Calculations with the unnamed plane-wave code, using HSE06, are employed to determine the biaxial strain in the (001) plane at which the band gap of Sc3AlN4 (C2/m) equals 1.301 eV to within 0.006 eV. Before these calculations, the structures were relaxed using PBEsol. Calculations are, however, available only at -2.4, -1.6, -0.8 and 0 %, so the answer must be drawn from these settings alone.

At 0 %, the calculation yields 1.322 eV. -1.6 % is taken next, because the first run, made at the outermost setting, returned a value that was too high and so left only one direction open. The value at -1.6 % is 1.255 eV. A straight line through the last two runs reaches the target at about -0.50 %. The nearest available setting is -0.8 %, which gives 1.299 eV. With the target met to within the tolerance, nothing further is required.